### Identifying one of the crystals of three elements with a specified mean nearest-neighbour distance

Among 12 crystals of three elements, a crystal with a mean nearest-neighbour distance of 2.79 Å is sought, within a tolerance of 0.04 Å. Each candidate is calculated in turn, with SCAN in VASP.

The candidates and their known values of the mean atomic mass are listed below.

| candidate | structure | mean atomic mass (u) |
|---|---|---|
| TaVSi | P4/nmm | 87 |
| Fe3CoB4 | Imm2 | 34 |
| VMoSi2 | Pmmm | 51 |
| Li2AuSn | F-43m | 82 |
| MgHgTe2 | I-42d | 120 |
| Cd5HgS6 | Pm | 80 |
| Ti2TaAl6 | C222 | 49 |
| HfTi2N3 | P-3m1 | 53 |
| InAlN2 | P-4m2 | 42 |
| Pb2SeS | P4/mmm | 131 |
| Si2GeN4 | spinel | 26 |
| Li2SnPb | P4/mmm | 85 |

In earlier work on crystals of three elements, crystals with a higher mean atomic mass have mostly shown a larger mean nearest-neighbour distance. The next candidate is chosen with this in mind.

Starting with Li2SnPb, the result was 3.00 Å.

Too high. Following the rule of thumb, Cd5HgS6 was chosen next for its lower mean atomic mass of 80 u, and it gave 2.54 Å.

The value lies below the target. The next calculation was for Li2AuSn, which has a higher mean atomic mass (82 u), and the result was 2.77 Å.

The result matches the target of 2.79 Å, so this is the crystal that was looked for. The search took three runs.